Question: which of 13 crystals that contain iron has a density of states near the Fermi level of 1.26 states/eV per atom, within 0.03 states/eV per atom? The density of states near the Fermi level is calculated one candidate at a time with PBEsol in SIESTA 5.4.2. Structures were relaxed beforehand with LDA.

Already available for all candidates is the mean atomic mass:

\begin{tabular}{lrr}
\hline
candidate & structure & mean atomic mass (u) \\
\hline
Ba2FeCoO6 & Fm-3m & 49 \\
TiFeNi4Pt2 & Pmmm & 91 \\
Cr2FeSe4 & C2/m & 68 \\
YFe2CoH6 & Amm2 & 27 \\
Ca2FeCoO6 & Fm-3m & 29 \\
MnFePt & P3m1 & 102 \\
FeRh & Cmmm & 79 \\
FeCoPb2O6 & Fm-3m & 63 \\
Fe3NiB2 & Fmm2 & 41 \\
Fe3CoNiPd & Amm2 & 65 \\
MnFe2Si & Heusler & 49 \\
MnFeNi6 & P4/mmm & 58 \\
FeCoNi4Pt2 & Pmmm & 92 \\
\hline
\end{tabular}

In earlier results for crystals that contain iron, mean atomic mass and density of states near the Fermi level mostly rise together: a higher mean atomic mass goes with a higher density of states near the Fermi level. The next candidate is chosen on that basis.

First candidate: Ca2FeCoO6, density of states near the Fermi level 0.37 states/eV per atom. The result is too low. Moving to a higher mean atomic mass, MnFePt at 102 u gives 1.24 states/eV per atom. That is within the tolerance around the target of 1.26 states/eV per atom, so this crystal is the answer. The search took two runs.